Calculations with PBEsol in VASP are run on one candidate at a time to find which of 12 crystals of space group P-3m1 has a linear thermal expansion coefficient at 300 K of 11.6 ×10⁻⁶/K, within 1.0 ×10⁻⁶/K. Earlier calculations supply the Debye temperature of the candidates, and the table below gathers these values.

```
candidate,elastic Debye temperature (K)
Sc2GaN3,710
RbAu3Se2,103
Cd2SnS3,280
Bi2SO2,284
Hf2TaC3,575
CaBe2As2,444
Cs3Br2Cl,145
ZnBe2Cu3,434
WMoC2,676
Sc3Au2Rh,249
Al3Co2Rh,586
Hf2TiN3,590
```

Earlier results for crystals of space group P-3m1 show that those with a higher Debye temperature mostly have a smaller linear thermal expansion coefficient at 300 K, and this guided the choice of candidates. For Cd2SnS3, the first crystal tried, the result is 19.4 ×10⁻⁶/K. Since the value lies above the target, the search moves to a higher Debye temperature and takes ZnBe2Cu3 (434 K), which yields 15.1 ×10⁻⁶/K. The last two results, joined by a straight line, point to a Debye temperature of about 559 K. Since Hf2TaC3 comes nearest among those left, with 575 K, it is calculated next and gives 5.2 ×10⁻⁶/K. From a straight line through the previous two points, the target should correspond to a Debye temperature of about 484 K. The candidate nearest to this is CaBe2As2, with 444 K, which gives 11.1 ×10⁻⁶/K. This crystal is the one that was looked for, and the search stopped here.